One candidate at a time, MACE-MPA-0 calculations in MACE give the transverse speed of sound of 13 crystals that contain phosphorus, until one reaches 2.39 km/s within 0.06 km/s.

Each candidate's mean atomic mass is already available, as listed below.

| candidate | structure | mean atomic mass (u) |
|---|---|---|
| AlPSe4 | I-4 | 62 |
| Ga6As4PN | Pm | 64 |
| Al3As2PO12 | C2 | 25 |
| TaNb2P3 | P-3m1 | 77 |
| BaTaPO2 | P4/mmm | 76 |
| AlGa2BP3N | Pm | 36 |
| Al2B2PN3 | Pm | 19 |
| GaIn6P7 | R3 | 70 |
| Ga2In2SbP3 | Amm2 | 73 |
| EuZn2AsP | P3m1 | 78 |
| KLi2PS4 | I-42m | 27 |
| Ge3Sn3P8 | R-3m | 59 |
| SrHgPCl | Pmm2 | 89 |

For crystals that contain phosphorus, earlier results show that a higher mean atomic mass mostly goes with a lower transverse speed of sound, and the choice of candidates follows this.

The first candidate is Ga6As4PN, with a transverse speed of sound of 2.59 km/s. The value is above the target. A candidate with a higher mean atomic mass, Ga2In2SbP3 at 73 u, gives 2.43 km/s. This crystal satisfies the target within tolerance and is the one sought.